We sought, among 10 crystals that contain indium, a crystal with a band gap of 1.60 eV, within 0.09 eV. The band gap was calculated for one candidate at a time with HSE06 in the unnamed code. The structures employed here were taken from earlier relaxations performed with r2SCAN. The candidates and their known mean atomic mass are as follows.

| candidate | structure | mean atomic mass (u) |
|---|---|---|
| InNi3 | P6_3/mmc | 72.72 |
| ScInW2O8 | P-3m1 | 54.62 |
| Al2Ga2InP5 | Imm2 | 46.31 |
| BaIn2 | Imma | 122.32 |
| LaInSe3 | Pnma | 98.13 |
| Ga3InAs2N2 | P3m1 | 62.73 |
| In3Ni2Ag | Cmmm | 94.95 |
| LiInTe2 | P3m1 | 94.24 |
| InAs | zinc blende | 94.87 |
| Sc3InN4 | C2/m | 38.21 |

For crystals that contain indium, earlier calculations indicate that the band gap is mostly smaller where the mean atomic mass is higher. This relation informed the order in which candidates were examined. The calculation for Al2Ga2InP5, the first candidate, gives 2.14 eV. Since the result is too high, a candidate with a higher mean atomic mass was selected, namely ScInW2O8 (54.62 u), which gives 4.37 eV. The result for ScInW2O8 moved away from the target, contrary to the rule of thumb, so the mean atomic mass is evidently not the only factor. Being above the target, this result points to a higher mean atomic mass. LaInSe3, with 98.13 u, was therefore calculated next and gives 1.61 eV. This crystal meets the requirement, and no further candidates were examined.